# Searching crystals that contain niobium for a target formation energy

One at a time, candidates from 10 crystals that contain niobium are calculated with PBEsol in SIESTA until one shows a formation energy of -0.824 eV/atom, within 0.090 eV/atom. For each candidate the mean nearest-neighbour distance is already known from earlier work of this kind and appears in the table that follows.

```
candidate,mean nearest-neighbour distance (Å)
NbInS4 (I-4),2.323
YNbPb2O6 (Fm-3m),2.194
Nb2CO (P-6m2),2.235
Nb6PdPt (P4/mmm),2.797
HfNbC2 (P4/mmm),2.263
Ta4NbWCN5 (Pm),2.062
KNaNb2O6 (R3m),2.062
TiNbC2 (P4/mmm),2.192
TaNbRu2 (Pmmm),2.726
Nb2MoO8 (Cmm2),1.860
```

Earlier results for crystals that contain niobium show that those with a larger mean nearest-neighbour distance mostly have a higher formation energy. This relation guides the choice among the candidates.

The calculation for the first candidate, Ta4NbWCN5, yields -1.311 eV/atom. To raise the value, a crystal with a larger mean nearest-neighbour distance is needed. Nb2CO, with 2.235 Å, gives -1.307 eV/atom. The value falls short of the target, so the search moves to a larger mean nearest-neighbour distance, taking NbInS4 (2.323 Å). Its result is -0.652 eV/atom. A straight line through the last two results suggests a mean nearest-neighbour distance near 2.300 Å. HfNbC2, at 2.263 Å, is the nearest remaining candidate and yields -0.878 eV/atom. With this result the search is complete after four runs, and this crystal is the one sought.